Target: a defect formation energy of 14.258 eV, within 0.300 eV. Candidates: 10 titanium vacancies. Method: PBE in Quantum ESPRESSO 7.5, one candidate at a time. Earlier calculations give the outward shift of the neighbours of every candidate. The values are listed below.

```
candidate   crystal structure                                                defect  mean outward shift of neighbours (Å)
Ti3NbAl2C2               P3m1            Ti vacancy (site 2 of 3), cell of 31 atoms                                 0.084
BaSrTi2O6                 R3m            Ti vacancy (site 1 of 2), cell of 29 atoms                                 0.315
Ti4ZnSiC2               P-6m2            Ti vacancy (site 1 of 2), cell of 31 atoms                                 0.075
ZrTi2O                   Cmmm                          Ti vacancy, cell of 31 atoms                                 0.056
HfTiC2                   R-3m                          Ti vacancy, cell of 27 atoms                                 0.104
Ti2CN                    R-3m                          Ti vacancy, cell of 27 atoms                                 0.079
TiNbAlC                 P-3m1                          Ti vacancy, cell of 31 atoms                                 0.085
Hf2Ti2CN3                Pmm2    Ti vacancy (next to 2 C and 4 N), cell of 31 atoms                                 0.075
Ti8Si7Ge                 P2/m  Ti vacancy (next to 8 Si and 4 Ti), cell of 31 atoms                                −0.069
TiO                     P-62m            Ti vacancy (3-fold site), cell of 35 atoms                                 0.024
```

The search relies on a rule for titanium vacancies. From earlier results, those with a larger outward shift of the neighbours mostly show a higher defect formation energy.

1. Candidate 1 is the Ti vacancy in Hf2Ti2CN3, with a result of 4.340 eV.
2. Below the target, so we move to a larger outward shift of the neighbours. The Ti vacancy in BaSrTi2O6 has 0.315 Å and gives 14.270 eV.

The search is complete. This is the crystal it was looking for.